Targeting a prescribed in-plane stress of Li4ZrTiSi2O10 (P4mm) via the biaxial strain in the (001) plane

Objective: the biaxial strain in the (001) plane at which Li4ZrTiSi2O10 (P4mm) has an in-plane stress of -4.7 GPa, to within 0.5 GPa. Method: PET-OMat-S as implemented in UPET. Calculations are available only at the following settings: -2.4, -1.2, +1.2 and +2.4 %.

The search starts at +1.2 %, giving 2.2 GPa. The result so far is too high. Given that more stretching needs more tensile stress, -2.4 % is chosen next and yields -4.9 GPa. This lies within the tolerance, and the search ends. By interpolation, the setting for a value of exactly -4.7 GPa is approximately -2.30 %.